**Which biaxial strain in the (0001) plane gives SnSeS (P3m1) the wanted mean nearest-neighbour distance**

The mean nearest-neighbour distance of SnSeS (P3m1) should come to 2.609 Å, within 0.002 Å. The question is which biaxial strain in the (0001) plane achieves this, and r2SCAN+D3(BJ) calculations in VASP settle it. The calculations could be run only at -2.4, -1.2, 0, +1.2 and +2.4 %.

A first run at 0 % returns 2.632 Å. A known effect guides the next step: stretching a crystal usually moves its atoms apart. The value so far is too high. So the search moves to -1.2 %. That run gives 2.620 Å. A linear estimate from the last two runs puts the target near -2.3 %. We run at -2.4 %, the nearest setting. The result is 2.608 Å. The value falls within the tolerance. With three runs, the search is complete.